We search for the pressure that sets the band gap of Ba2SrSi6N2O12 (P3) to 6.8 eV within 0.1 eV. Each run uses HSE06@PBE in GPAW. The geometries come from an earlier relaxation with r2SCAN. Calculations are available only at 0, 3, 6 and 12 GPa.

We start at 0 GPa. This gives 6.3 eV.

Starting from the end of the range gives a value that falls short of the target. All remaining settings lie on one side. The next choice is 6 GPa, giving 6.6 eV.

The last two runs define a straight line. This line meets the target at about 10.0 GPa. We use 12 GPa, the nearest available setting, and obtain 6.8 eV.

This agrees with the target within the tolerance, and the search ends.